The pressure is sought at which Cu3Au (Cu3Au type) has a Fermi velocity of 8.996 ×10⁵ m/s, with a tolerance of 0.020 ×10⁵ m/s. Calculations with PBEsol in VASP decide the question. Calculations are available only at the following settings: 0, 4, 8, 12 and 16 GPa.

At 0 GPa the calculation yields 8.678 ×10⁵ m/s. An extreme setting was used first and gave a value below the target. The search is thus confined to the settings on the opposite side, of which 4 GPa is taken next. It yields 8.753 ×10⁵ m/s.

From the last two runs a linear estimate gives about 17.0 GPa, so the next run is at 16 GPa, the nearest setting to it. It returns 8.988 ×10⁵ m/s. The result lies within the tolerance, so the search ends here.

A complete record of the runs, in the order carried out, is given below.

```
pressure (GPa),mean Fermi velocity (×10⁵ m/s)
0,8.678
4,8.753
16,8.988
```